### A screen of crystals of space group P-43m for a chosen effective hole mass

Among 16 crystals of space group P-43m, we looked for one with an effective hole mass of 0.50 mₑ, within 0.07 mₑ. The effective hole mass was calculated with PBEsol in VASP 6.6.1, candidate by candidate.

Earlier work had computed the minimum direct gap for all candidates. The values follow.

| candidate | minimum direct gap (eV) |
|---|---|
| Be4Se3O | 1.550 |
| Ga3AlAs4 | 0.745 |
| Si3SnC4 | 1.768 |
| Zn3CdSe4 | 0.968 |
| NbAu3Se4 | 0.874 |
| ZnCd3Te4 | 0.751 |
| Li3NbS4 | 3.073 |
| Li3TaS4 | 3.451 |
| Hf4CoIr3Sb4 | 1.207 |
| Sc2Hg3Sb4 | 0.564 |
| Au4BrN | 1.012 |
| Na3CaLaSe4 | 2.551 |
| Al4SbAs3 | 0.629 |
| Si5Ge3 | 0.380 |
| Be4SeS3 | 2.436 |
| SnC7 | 1.365 |

We relied on a trend seen in crystals of space group P-43m. Where the minimum direct gap was larger, the effective hole mass was mostly larger too. The next candidate was picked on that basis.

We started with ZnCd3Te4. It gave 0.15 mₑ. That was too low. So a crystal with a larger minimum direct gap came next: Hf4CoIr3Sb4, with 1.207 eV. It gave 0.35 mₑ. A straight line through the last two results put the target at a minimum direct gap of about 1.549 eV. Of the crystals left, Be4Se3O came nearest, with 1.550 eV. It gave 0.46 mₑ. This crystal met the target of 0.50 mₑ. The search ended.